The question is which of 10 crystals of the NiAs type has a bulk modulus within 8.0 GPa of 67.8 GPa. Calculations with r2SCAN in VASP 6.6.1 are made for one candidate after another. The table below lists the volume per atom for each candidate. The values come from earlier calculations.

| candidate | volume per atom (Å³) |
|---|---|
| AlAs | 18.1 |
| HfSe | 19.1 |
| YSb | 30.8 |
| NiSe | 15.2 |
| NbSe | 17.8 |
| TaC | 11.7 |
| ZrSe | 20.0 |
| InN | 13.0 |
| InAs | 23.3 |
| AlN | 8.4 |

Earlier results for crystals of the NiAs type show that those with a larger volume per atom mostly have a lower bulk modulus. This guides the choice of candidates.

The first candidate, AlN, gives 266.2 GPa.

The result is above the target. The next candidate, InAs, has a larger volume per atom of 23.3 Å³ and gives 70.0 GPa.

With this result, the target of 67.8 GPa is met within the tolerance. The crystal sought has thus been found.